For MgAl2O4 (spinel), the question is which biaxial strain in the (001) plane gives a band gap of 5.45 eV within 0.01 eV. Each run is a PBE calculation in ABINIT. Before these calculations, all structures had been relaxed with PBEsol. The answer is limited to the computed settings, which are -1.5, -1, -0.5 and 0 %.

At 0 %, the starting point, the result is 5.37 eV. A value below the target at the end of the range leaves only one direction open. The run with -1 % comes next and gives 5.45 eV. The result lies within the tolerance, and the search stops here.